**Pressure as a handle on the lattice parameter a of Li7AuO4 (R-3m)**

Using MACE-MPA-0 in MACE 0.3.16, we vary the pressure for Li7AuO4 (R-3m) until its lattice parameter a comes to 6.158 Å, within 0.020 Å. We can run the calculations at 0, 4, 8 and 16 GPa, and at no other settings.

Starting at 8 GPa, we get 5.893 Å.

The current result is too low. We know that pressure usually shortens the lattice parameters, so we move to 0 GPa, and the value there is 6.147 Å. That is within the tolerance, which ends the search after two runs.